Here is the question. At which share of Te replaced by Se does the mean nearest-neighbour distance of HfTeS (single layer) reach 2.594 Å, within 0.003 Å? We answer it with PBEsol calculations in GPAW 26.7.0. The catch is that runs exist for 0, 25, 50, 75 and 100 % and for nothing in between.

The search begins at 75 %, which gives 2.580 Å.

We are below the target. To learn which way to move, we run at 50 %. The result is 2.596 Å.

That is close enough to the target. The search took two runs.